# Crystals that contain hafnium: selection by band gap

The task is to find which of 11 crystals that contain hafnium has a band gap of 0.803 eV, within 0.040 eV. Single-candidate runs with G0W0@PBE in VASP are used. The crystal structures were relaxed beforehand with r2SCAN+D3(BJ). The following table gives the mean atomic mass, known beforehand, for every candidate.

```json
[
  {"candidate": "HfPtSe4", "structure": "P2/m", "mean atomic mass (u)": 114.9},
  {"candidate": "HfSnSe2S2", "structure": "P-3m1", "mean atomic mass (u)": 86.5},
  {"candidate": "HfTiS4", "structure": "P-3m1", "mean atomic mass (u)": 59.1},
  {"candidate": "Zr2HfSe3S3", "structure": "P3m1", "mean atomic mass (u)": 77.1},
  {"candidate": "ZrHfSnSe6", "structure": "P3m1", "mean atomic mass (u)": 95.8},
  {"candidate": "ZrHfSe2S2", "structure": "P3m1", "mean atomic mass (u)": 82.0},
  {"candidate": "HfSe2", "structure": "CdI2 type", "mean atomic mass (u)": 112.1},
  {"candidate": "HfSnSe2S2", "structure": "P3m1", "mean atomic mass (u)": 86.5},
  {"candidate": "HfCl4", "structure": "P2/c", "mean atomic mass (u)": 64.1},
  {"candidate": "HfSeS", "structure": "P3m1", "mean atomic mass (u)": 96.5},
  {"candidate": "ZrHf2S6", "structure": "P-3m1", "mean atomic mass (u)": 71.2}
]
```

In earlier results for crystals that contain hafnium, mean atomic mass and band gap mostly move in opposite directions, with a higher mean atomic mass corresponding to a smaller band gap. Candidates are chosen accordingly.

First, ZrHfSnSe6 is calculated, giving 1.084 eV. Above target, so the next choice is HfSeS, with a higher mean atomic mass of 96.5 u. It yields 1.502 eV. The result for HfSeS moved away from the target, against the rule of thumb. The mean atomic mass is therefore not all that counts. The search continues. Since the result exceeds the target, the search turns to HfSe2, whose mean atomic mass is higher, at 112.1 u. Its result is 1.213 eV. The result is too high. HfPtSe4, with a higher mean atomic mass of 114.9 u, follows and gives 0.807 eV. This meets the target within the tolerance, and the search among the crystals ends here.